# Crystals that contain germanium: selection by effective hole mass

Question: which of 8 crystals that contain germanium has an effective hole mass of 0.516 mₑ, within 0.050 mₑ? The effective hole mass is calculated with LDA in CP2K, one candidate at a time.

Earlier calculations give the minimum direct gap of each candidate:

| candidate | minimum direct gap (eV) |
|---|---|
| SiGe (P-3m1) | 0.81 |
| GeBi2Te4 (R-3m) | 0.42 |
| GeSnS2 (Pm) | 0.63 |
| Zn2GeTe3 (P3m1) | 1.03 |
| Si5GeSn2 (P-42m) | 0.35 |
| SiGe (zinc blende) | 2.13 |
| Ge3SnO8 (C2/m) | 1.57 |
| Na4GeO3 (Cc) | 2.14 |

Since earlier results for crystals that contain germanium mostly pair a larger minimum direct gap with a larger effective hole mass, the search is guided by the minimum direct gap. First candidate: Si5GeSn2, with 0.163 mₑ. The value falls short of the target, so the choice moves to a larger minimum direct gap. SiGe (P-3m1) (0.81 eV) gives 0.199 mₑ. Too low, so next a crystal with a larger minimum direct gap: Zn2GeTe3, at 1.03 eV. It gives 0.359 mₑ. The result is below the target. A larger minimum direct gap is needed, so Ge3SnO8 (1.57 eV) comes next and gives 1.376 mₑ. All four runs are done, and none gives the wanted crystal. By the search rule and the results, its minimum direct gap should be between 1.03 eV and 1.57 eV, but no untried candidate falls there. The closest result was 0.359 mₑ, for Zn2GeTe3.